# Density of states near the Fermi level among films with (010) faces that contain oxygen

We looked for a crystal among 10 films with (010) faces that contain oxygen whose density of states near the Fermi level is 0.333 states/eV per atom, with a tolerance of 0.010 states/eV per atom. Each candidate was calculated in turn with PBE in GPAW. From earlier calculations we already know the mean nearest-neighbour distance for every candidate. These values are shown here:

| candidate | crystal structure | film | mean nearest-neighbour distance (Å) |
|---|---|---|---|
| Hf3WO8(010) | Cmmm | 6.9 Å | 1.9893 |
| TaVO4(010) | Cmmm | 6.7 Å | 1.9496 |
| TaWO4(010) | Cmmm | 14.2 Å | 1.9826 |
| TiWO4(010) | Cmmm | 10.4 Å | 1.9489 |
| VGeO4(010) | Cmmm | 12.9 Å | 1.8713 |
| TaNb3O8(010) | Cmmm | 7.0 Å | 1.9491 |
| MoGeO4(010) | Cmmm | 6.7 Å | 1.8895 |
| VWO4(010) | Cmmm | 6.9 Å | 1.9404 |
| TiVO4(010) | Cmmm | 9.9 Å | 1.8967 |
| TiCrO4(010) | Cmmm | 9.7 Å | 1.8891 |

For films with (010) faces that contain oxygen, a larger mean nearest-neighbour distance usually goes along with a higher density of states near the Fermi level, based on earlier results. This helped us choose the next candidate.

For TaNb3O8(010), our first candidate, we get a density of states near the Fermi level of 0.588 states/eV per atom. The result is too high. VGeO4(010), with a mean nearest-neighbour distance of 1.8713 Å, is a candidate with a smaller mean nearest-neighbour distance, and it gives 0.342 states/eV per atom. This crystal fits the target of 0.333 states/eV per atom, and the search ends after two runs.